Target: a minimum direct gap of 2.547 eV within 0.080 eV. Candidates: 12 crystals that contain oxygen. Calculations: PBEsol, the unnamed code, one at a time. Formation energy of the candidates, from earlier calculations:

| candidate | structure | formation energy (eV/atom) |
|---|---|---|
| Zr4TiO10 | R-3m | -3.3454 |
| LaIn2SbO6 | R32 | -1.8660 |
| TiGeN2O | Cc | -1.2133 |
| ZrTiPb2O6 | Fm-3m | -2.4287 |
| CsLiTaNbO6 | R3m | -2.4994 |
| HfO2 | rutile | -3.5084 |
| Zr2TiPb3O9 | Amm2 | -2.4669 |
| ZrHfSn2O6 | R3m | -2.5414 |
| ZrSn2Pb3O9 | Pmm2 | -1.8048 |
| SrCaTiPbO6 | I-4 | -2.4648 |
| ZrGeO4 | P2_1/c | -2.5019 |
| La2MgHfO6 | R-3 | -3.3824 |

Among crystals that contain oxygen, a higher formation energy has mostly gone with a smaller minimum direct gap in earlier results. The choice of candidate follows this trend. The first candidate is ZrHfSn2O6. Its minimum direct gap: 2.668 eV. The result exceeds the target. Next: ZrTiPb2O6, whose formation energy is higher (-2.4287 eV/atom). Result: 2.426 eV. The result falls short of the target. Next: ZrGeO4, whose formation energy is lower (-2.5019 eV/atom). Result: 2.560 eV. This meets the target of 2.547 eV, so the search ends with this crystal.